## Selecting among crystals of space group R-3 that contain selenium by transverse speed of sound

Which of 9 crystals of space group R-3 that contain selenium has a transverse speed of sound of 2.019 km/s, within 0.100 km/s? Calculations in the unnamed plane-wave code with PBEsol answer this, one candidate after another. The following table lists the mean nearest-neighbour distance of the candidates. Each value is taken from earlier calculations.

```
candidate  mean nearest-neighbour distance (Å)
PdPt3Se8                                 2.530
Pd3PtSe8                                 2.537
TeSeO6                                   1.827
AlGaSe3                                  2.514
Mg3SeO6                                  1.876
MgHfSe3                                  2.639
MgSnSe3                                  2.656
MgGeSe3                                  2.565
MgTiSe3                                  2.557
```

For crystals of space group R-3 that contain selenium, earlier results link mean nearest-neighbour distance and transverse speed of sound. When the mean nearest-neighbour distance is larger, the transverse speed of sound is mostly lower. This guides the search.

The search begins with AlGaSe3, which gives 2.233 km/s. The value lies above the target. So the next candidate should have a larger mean nearest-neighbour distance. We take MgGeSe3, whose mean nearest-neighbour distance is 2.565 Å. The result is 2.071 km/s. The result lies within the tolerance. So this is the crystal sought.